Matching a wanted maximum lasting d-shell moment within crystals that contain ruthenium

Among 14 crystals that contain ruthenium, one is sought whose maximum lasting d-shell moment is 1.50 μB within 0.06 μB. Calculations with PBEsol+DMFT in w2dynamics 1.1.5 on the bands of Quantum ESPRESSO 7.5 are run on one candidate after another. The geometries used here had been relaxed with r2SCAN first. The DMFT results are for the paramagnetic state at 600 K. Earlier calculations give the maximum instantaneous d-shell moment for each candidate:

| candidate | max. instantaneous moment of a d shell (μB) |
|---|---|
| RuGe (P2_13) | 1.468 |
| FeCoRuGe (F-43m) | 2.834 |
| K2HfRuO6 (Fm-3m) | 1.987 |
| PtRu (WC type) | 1.632 |
| HfRu2Si2 (I4/mmm) | 1.411 |
| Al3GaRu2 (C2) | 1.417 |
| ZrRu2Si2 (I4/mmm) | 1.417 |
| IrRu (P4/nmm) | 1.588 |
| Cu8Ru (I4/mmm) | 1.493 |
| Ba3CaRu2Se9 (P-3m1) | 1.482 |
| TiAl2Ru (F-43m) | 1.614 |
| Ir3RuO8 (Immm) | 1.426 |
| RuWO4 (Cmmm) | 1.346 |
| TaRu3 (P6_3/mmc) | 1.537 |

Earlier results for crystals that contain ruthenium show that those with a larger maximum instantaneous d-shell moment mostly have a larger maximum lasting d-shell moment. We use this to choose the next candidate.

For IrRu, the first candidate, the calculation gives 0.12 μB.

The value falls short, so we pick K2HfRuO6, with a larger maximum instantaneous d-shell moment of 1.987 μB. Its result is 1.14 μB.

The result is too low. We move to FeCoRuGe, whose maximum instantaneous d-shell moment is larger at 2.834 μB, and get 2.65 μB.

The window for the maximum instantaneous d-shell moment is 1.987 μB to 2.834 μB, based on the results so far and the rule guiding the search. Checked against the untried candidates, it comes up empty. The nearest value we found was 1.14 μB, for K2HfRuO6. The search ends without a match.